Goal: an in-plane stress of -3.07 GPa (within 0.60 GPa) for WMo3O12 (Pm), reached by changing the biaxial strain in the (001) plane. Calculations were done with rVV10 in VASP. Runs were only possible at -2.4, -1.2, +1.2 and +2.4 %.

The first run, at -2.4 %, gave -6.93 GPa.

Because more stretching needs more tensile stress and the last result was too low, the next setting followed directly: +1.2 %. Its run gave 2.81 GPa.

The last two runs, joined by a straight line, pointed to about -1.0 %. The next run was at -1.2 %, the nearest available setting, and gave -3.28 GPa.

This was within the tolerance, so the search ended after three runs.